For LaSb (rock salt), the mean nearest-neighbour distance depends on pressure. The aim is a value of 3.227 Å, within 0.002 Å. The calculations are done with PET-OMAD-S in UPET. The settings at which a calculation may be performed are restricted to 0, 0.5, 1 and 2 GPa.

A first calculation at 0.5 GPa gives 3.235 Å. So far the result was too high. It is known that pressure usually brings the atoms closer together. That pointed to 1 GPa as the next setting. The run gave 3.227 Å. The target is met within the tolerance. That ends the search after two runs.